The task is to find the thickness of a film with (110) faces that brings the band gap of AlAs (zinc blende) to 1.54 eV. A deviation of up to 0.03 eV is accepted. We use HSE06@PBE in GPAW 26.7.0. Before these calculations, the structures were relaxed with a different method, PBE. Only the settings 6.1, 10.1, 14.2 and 18.2 Å are available for runs.

The first run, at 18.2 Å, gives 1.61 eV.

The search started from an extreme setting. That run gave a value that was too high. All remaining settings therefore lie on one side. The next choice was 10.1 Å, which gave 1.44 eV.

The target falls between the values at 10.1 Å and 18.2 Å. A run at 14.2 Å, in between, gives 1.52 eV.

This is close enough to the target of 1.54 eV. The search stops here.